# Tuning the mean nearest-neighbour distance of SnO2 (rutile) by thickness of a film with (100) faces

For SnO2 (rutile), we look for the thickness of a film with (100) faces that brings the mean nearest-neighbour distance to 2.048 Å, allowing a tolerance of 0.001 Å. Each run is a calculation with LDA in SIESTA 5.4.2. The calculations are limited to a fixed set of settings, namely 4.8, 7.1, 9.5 and 11.9 Å, and no values in between are available.

A first run at 7.1 Å yields 2.037 Å. We are too low, but one run does not show which direction raises the value. A second run at 9.5 Å gives 2.043 Å. The last step went the right way but not far enough, so we go on to 11.9 Å. This gives 2.047 Å. That meets the tolerance, and we can stop after three runs.